Progress on screening crystals that contain magnesium by minimum direct gap

The task is to pick out, from 15 crystals that contain magnesium, one with a minimum direct gap of 8.0 eV within 0.3 eV. The candidates are calculated singly with r2SCAN in Quantum ESPRESSO. For the geometry, we relied on structures relaxed earlier with PBEsol. The mean atomic mass is already known for every candidate and is listed below.

| candidate | structure | mean atomic mass (u) |
|---|---|---|
| Mg3NF3 | Pm-3m | 21 |
| KMgF3 | cubic perovskite | 24 |
| NaMgF3 | cubic perovskite | 21 |
| La2MgTiO6 | P4/mmm | 45 |
| Mg3ZnO4 | Cmmm | 25 |
| MgCd2S3 | P3m1 | 58 |
| RbLiMgF4 | P4/mmm | 28 |
| MgZnSi2O6 | Cm | 24 |
| MgHfN2 | I4_1/amd | 58 |
| Mg2ZrTiO6 | P4/mmm | 28 |
| MgZnCd2O4 | P3m1 | 47 |
| Na2Mg2CS | P4mm | 23 |
| CsRbMg2F6 | P4/mmm | 38 |
| MgHg3S4 | Pm | 94 |
| Cs2MgH2F2 | I4/mmm | 47 |

Earlier results for crystals that contain magnesium show that those with a higher mean atomic mass mostly have a smaller minimum direct gap. We use this to guide the choice.

Starting with MgHg3S4, we get a minimum direct gap of 0.5 eV.

The result is below the target, so the next pick has a lower mean atomic mass. That is CsRbMg2F6, with 38 u, and it gives 8.2 eV.

So this is the crystal we were looking for, and the search ends after two runs.